Identifying crystals of space group Cm with a target density

Using SIESTA 5.4.2 at the PBEsol+D3 level, we calculate the density of 9 crystals of space group Cm one at a time until a value of 4.8 g/cm³, within 0.1 g/cm³, is found. The mean atomic mass, already known for every candidate, is listed below.

```
candidate   mean atomic mass (u)
CdHg2Se3                  125.08
In3AsP2                    80.22
In6PN5                     65.83
Al2GaIn3N6                 46.02
Ga6PN5                     43.28
Zn4S3O                     46.71
Cs2RbKS6                   58.27
MgZn2O3                    33.84
Al6PN5                     21.91
```

For crystals of space group Cm, earlier data suggest that the density is mostly higher where the mean atomic mass is higher, which is used to direct the search.

For the first candidate, Ga6PN5, the calculated density is 5.7 g/cm³. The result is above the target, so Al6PN5, with a lower mean atomic mass of 21.91 u, is calculated next and gives 3.1 g/cm³. A straight line through the last two results places the target at a mean atomic mass of about 35.88 u. Of the remaining candidates, MgZn2O3 (33.84 u) comes closest and gives 4.8 g/cm³. Agreement with 4.8 g/cm³ is achieved within the tolerance, identifying this crystal as the one sought.